Calculations with PET-OMat-S in UPET 0.3.1 were used to establish the pressure at which Ni2PdRuSi2Ge2 (Pm) attained a mean nearest-neighbour distance of 2.314 Å, with a tolerance of 0.003 Å. The grid of settings comprised 0, 5, 10 and 20 GPa only.

At 0 GPa, the initial calculation yielded 2.376 Å. The result was too high. It is known that pressure usually brings the atoms closer together. The search therefore moved to 5 GPa, and this run gave 2.358 Å.

A linear estimate from the last two runs placed the target near 17.2 GPa, so the next run was made at 20 GPa, the closest available setting. It gave 2.316 Å. This lay close enough to the target of 2.314 Å, and the search stopped after three runs.